Question: which of 9 point defects in crystals that contain hafnium has a defect formation energy of 1.221 eV, within 0.200 eV? The defect formation energy is calculated with PBEsol in the unnamed plane-wave code, one candidate at a time.

Table: maximum shift of a host atom of the candidates, from earlier calculations.

| candidate | crystal structure | defect | max. shift of a host atom (Å) |
|---|---|---|---|
| Hf2SeS3 | – | S vacancy (site 1 of 3), sheet, cell of 35 atoms | 0.401 |
| ZrHfTeS3 | – | Te-on-S antisite (site 2 of 3), sheet, cell of 36 atoms | 0.060 |
| Hf2GeSnO8 | Immm | O vacancy (next to 2 Hf and 1 Sn), cell of 35 atoms | 0.565 |
| ZrHf3Nb4N8 | P-6m2 | Zr-on-Hf antisite, cell of 32 atoms | 0.018 |
| ZrHf2Ta3N6 | P3m1 | Hf-on-Ta antisite (site 1 of 3), cell of 48 atoms | 0.036 |
| HfTi4N4 | I4/m | Ti interstitial, cell of 37 atoms | 0.565 |
| Mg3HfNi8 | R3m | Ni-on-Mg antisite (next to 3 Hf, 1 Mg and 12 Ni), cell of 36 atoms | 0.178 |
| HfTi2N3 | P-3m1 | Ti vacancy, cell of 23 atoms | 0.095 |
| Hf8C3N5 | C2/m | C-on-N antisite (site 3 of 3), cell of 32 atoms | 0.036 |

Earlier results for point defects in crystals that contain hafnium show that those with a larger maximum shift of a host atom mostly have a higher defect formation energy. This guides the choice of candidates. The Zr-on-Hf antisite in ZrHf3Nb4N8 is taken first. Result: −0.118 eV. Too low. Moving to a larger maximum shift of a host atom, the Ti vacancy in HfTi2N3 (0.095 Å) is calculated next and gives 3.701 eV. Above target, so the next choice is the Hf-on-Ta antisite in ZrHf2Ta3N6, with a smaller maximum shift of a host atom of 0.036 Å. It yields −1.075 eV. Linear estimate from the last two points: target at a maximum shift of a host atom of about 0.064 Å. Closest remaining candidate: the Te-on-S antisite in ZrHfTeS3, at 0.060 Å. Result: 1.189 eV. This is within the tolerance of the target, so this crystal is the one sought.